The search described here concerns the strain along [100] under uniaxial stress at which the volume per atom of TaNbP4 (Cm) attains 16.31 Å³, allowing a deviation of 0.01 Å³. It relies on calculations with PET-OMat-S, run in UPET. For this purpose, computations are limited to the values -0.75, 0, +0.75 and +1.5 %.

At 0 %, the first run produces a value of 16.21 Å³. The result so far is too low. The relation that stretching a crystal usually gives it more volume determines the side on which the search continues, and the calculation at +1.5 % yields 16.31 Å³. The result is therefore close enough to the target of 16.31 Å³, and the search ends after two runs.